# Control of the lattice parameter a of AlB2PN2 (P-6m2) by the pressure

For AlB2PN2 (P-6m2), the pressure is sought at which the lattice parameter a comes to 2.9916 Å within 0.0006 Å. The runs use PBE+D3(BJ) in GPAW. Calculations are available only at the following settings: 0, 1, 2 and 3 GPa.

The search begins at 3 GPa, with a result of 2.9837 Å. Because pressure usually shortens the lattice parameters and the value so far is too low, 1 GPa is the setting to try next. It gives 2.9919 Å. The result meets the target of 2.9916 Å within the tolerance, so no further run is needed. The search took two runs. By interpolation, the setting for exactly 2.9916 Å is about 1.07 GPa.